This search goes through 14 crystals of space group P3m1 looking for a minimum direct gap of 1.12 eV, within 0.07 eV. We run LDA in SIESTA on one candidate at a time. The crystal structures were relaxed beforehand with PBE. Each candidate's mean atomic mass is known in advance, and the list is below.

| candidate | mean atomic mass (u) |
|---|---|
| ZnCdSeS | 72.2 |
| AlGaInN3 | 42.3 |
| Zn2CdS3 | 56.6 |
| ZrHfSnO6 | 53.8 |
| MgCd2SeS2 | 65.4 |
| ScGaN2 | 35.7 |
| Sc2GaN3 | 33.6 |
| TiSi2C3 | 23.3 |
| Al2GaAsP2 | 43.4 |
| Cd2SeS | 84.0 |
| Al2Ga3In3P8 | 53.5 |
| HfSi2C3 | 45.1 |
| Zn3SnO4 | 47.4 |
| AlGa2As3 | 65.2 |

Previous calculations on crystals of space group P3m1 show a pattern: where the mean atomic mass is higher, the minimum direct gap is mostly smaller. This steers our choice.

Starting with AlGa2As3, we get a minimum direct gap of 0.37 eV. The result is below the target, so the next pick has a lower mean atomic mass. That is Zn3SnO4, with 47.4 u, and it gives 0.66 eV. Since we fell short, the next candidate is ScGaN2, whose mean atomic mass is lower at 35.7 u. It comes out at 2.31 eV. Drawing a straight line through the two latest results, the target should sit at a mean atomic mass of roughly 44.1 u. Among those left, Al2GaAsP2 is nearest at 43.4 u. Its result is 1.48 eV. Going by a linear estimate from the last two results, the target lies at a mean atomic mass of about 46.7 u. The best match left is HfSi2C3 at 45.1 u, giving 1.08 eV. This is the one we were looking for, found after five runs.